For TaAlO4 (Cmc2_1), the biaxial strain in the (001) plane giving a volume per atom of 12.432 Å³ within 0.010 Å³ is located with MACE-MPA-0 calculations in MACE 0.3.16. The accessible settings are limited to 0, +0.75, +1.5 and +2.25 %.

Starting at 0 %, the result is 12.245 Å³.
The result is too low. It is known that stretching a crystal usually gives it more volume, which points to +0.75 %. The run at +0.75 % gives 12.331 Å³.
A straight line through the last two runs reaches the target at about +1.63 %. The nearest available setting, +1.5 %, gives 12.428 Å³.
This is within tolerance of the target, and the search ends.